# Target band gap of TlBiS2 (R-3m) and the corresponding pressure

The question is at which pressure the band gap of TlBiS2 (R-3m) comes to 0.376 eV, within 0.010 eV. It was answered by calculations with PBE using FLEUR. Prior to these calculations, the structures were relaxed with r2SCAN. Results can be obtained at 0, 1, 2 and 4 GPa, and at no other settings.

The calculation at 0 GPa, the first of the series, gave 0.484 eV. With the first run placed at the end of the range and its value found to be too high, the settings on one side were excluded. The calculation at 1 GPa followed and gave 0.407 eV. The direction proved correct but the step too small, and a further run at 2 GPa gave 0.333 eV. The search ended without a suitable setting. The target of 0.376 eV lies between the results for the neighbouring settings 1 GPa and 2 GPa, but neither is within the tolerance. The closer of the two is 1 GPa, with 0.407 eV, and a straight line between the two results reaches the target at about 1.4 GPa.

The calculations described above are collected in the table that follows, in the order in which they were made.

```
pressure (GPa)  band gap (eV)
0                       0.484
1                       0.407
2                       0.333
```